Out of 13 sheets that contain selenium, which one comes to an electron affinity of 4.214 eV, within 0.070 eV? We check the candidates one after another with LDA in PySCF. For the geometry, an earlier relaxation with r2SCAN+D3(BJ) was used.

We can start from earlier results, which give the following values of band gap for the candidates.

```
candidate                       form  band gap (eV)
BiSbSe3                     2 layers            0.4
GaSe         turned 180°, Se over Se            1.5
WTeSe                       2 layers            0.8
ZrPtSn2Se8                  2 layers            0.3
WMoSe3S                     2 layers            1.1
W2SeS3                  single layer            1.8
BiSb3Te3Se3             single layer            0.5
WMoSe4                  single layer            1.5
ZrHf3Se8                single layer            0.5
Bi2TeSe2                single layer            1.0
WSeS                    single layer            1.8
AgSbP2Se6                   2 layers            1.1
In2TeSe                     2 layers            0.7
```

The choice is guided by a pattern seen earlier in sheets that contain selenium. Those whose band gap is larger mostly have a smaller electron affinity.

The search begins with Bi2TeSe2, giving 5.005 eV. The result is above the target, so we turn to a crystal with a larger band gap, namely GaSe (1.5 eV), which gives 4.248 eV. This crystal fits the target of 4.214 eV, and the search ends here.